### Determination of the biaxial strain in the (0001) plane that gives CoCuPt (P3m1) the required Fermi velocity

The aim is to find the biaxial strain in the (0001) plane at which the Fermi velocity of CoCuPt (P3m1) reaches 3.577 ×10⁵ m/s, within 0.020 ×10⁵ m/s. This is determined by calculations with PBEsol in SIESTA 5.4.2. The set of admissible settings is restricted to -1.6, -0.8, 0, +0.8 and +1.6 %.

A first calculation is carried out at 0 %. It gives 3.676 ×10⁵ m/s.

This is too high. Since a single run does not show in which direction to move, a second run is made at -0.8 %, giving 3.766 ×10⁵ m/s.

Fitting a straight line to the two most recent runs gives an estimate of about +0.88 %. The nearest setting that can be used is +0.8 %, where the result is 3.581 ×10⁵ m/s.

The deviation from 3.577 ×10⁵ m/s is within the tolerance. The search is therefore complete after three runs.